Matching a wanted bulk modulus within crystals that contain rubidium

The task is to pick out, from 12 crystals that contain rubidium, one with a bulk modulus of 77 GPa within 6 GPa. The candidates are calculated singly with MACE-MPA-0 in MACE. From previous calculations we know the formation energy for every candidate. Here they are:

```
candidate                   formation energy (eV/atom)
RbLiTa2O6 (Pmm2)                                -2.764
Cs2Rb2CuIrC4 (P3m1)                              0.102
RbRu2Ge2 (Fddd)                                 -0.063
RbLiSO4 (P6_3)                                  -2.060
CsRbNa4B2O6 (Pmm2)                              -2.066
RbLaSi2O6 (P4/mmm)                              -2.639
RbGaSiO4 (P6_3)                                 -2.496
Rb6IClO2 (P4/mmm)                               -1.353
RbHf2GaO6 (P4/mmm)                              -2.808
RbPbBr3 (cubic perovskite)                      -1.397
Rb2TaNbO6 (Fm-3m)                               -2.609
RbSn2Sb3O12 (R-3)                               -1.513
```

Previous calculations on crystals that contain rubidium show a pattern: where the formation energy is higher, the bulk modulus is mostly lower. This steers our choice. The search opens with Cs2Rb2CuIrC4. Its bulk modulus is 30 GPa. Too low. Going to a lower formation energy, we tried RbRu2Ge2 (-0.063 eV/atom) and got 79 GPa. That matches the target of 77 GPa, so this crystal is our answer and the search is done.